For AlRu (CsCl type), we look for the pressure that brings the lattice parameter a to 2.9579 Å, allowing a tolerance of 0.0010 Å. Each run is an r2SCAN calculation in VASP 6.6.1. We are restricted here to a fixed set of settings, namely 0, 2, 4 and 6 GPa.

At 2 GPa, the first calculation yields 2.9741 Å.

The result is too high. Physics helps with the next choice here: pressure usually shortens the lattice parameters. Following this, we move to 6 GPa, which gives 2.9576 Å.

That lies close enough to the target of 2.9579 Å, and the search is complete after two runs.

By interpolation between the runs, the exact value 2.9579 Å corresponds to about 5.93 GPa.